Setting the band gap of Si (diamond) through the biaxial strain in the (110) plane

Take Si (diamond). We change its biaxial strain in the (110) plane until the band gap is 0.906 eV, within 0.020 eV. The calculations are GLLB-SC, done in GPAW 26.7.0. Before these calculations, the crystal structures had been relaxed. The method for that was PBEsol. Nothing between the listed points is computed. The available settings are 0, +1.2, +2.4 and +3.6 %.

We start at 0 %. The result is 1.053 eV. With the extreme setting yielding an excessive value in the first run, the remaining candidates all lie on a single side. The subsequent calculation at +2.4 % returns 0.770 eV. A linear estimate from the last two points puts the target near +1.2 %. We run at +1.2 %, the closest available setting. That gives 0.907 eV. This meets the target 0.906 eV within the tolerance. No more runs are needed.